We searched for the biaxial strain in the (010) plane that gave Si5C7 (Cm) a density of 2.821 g/cm³, within 0.004 g/cm³. The calculations used SevenNet-l3i5 in SevenNet 0.13.0. Runs were possible only at -1, -0.5, 0, +0.5 and +1 %.

The first run was at +0.5 %. It gave 2.831 g/cm³. The current value was too high. The next step followed from the fact that stretching a crystal usually lowers its density. We chose +1 %. It gave 2.809 g/cm³. We stopped here. The neighbours +0.5 % and +1 % gave results on either side of the target of 2.821 g/cm³, but both fell outside the tolerance. The closer was +0.5 %, at 2.831 g/cm³. Interpolating linearly between them gave roughly +0.73 %.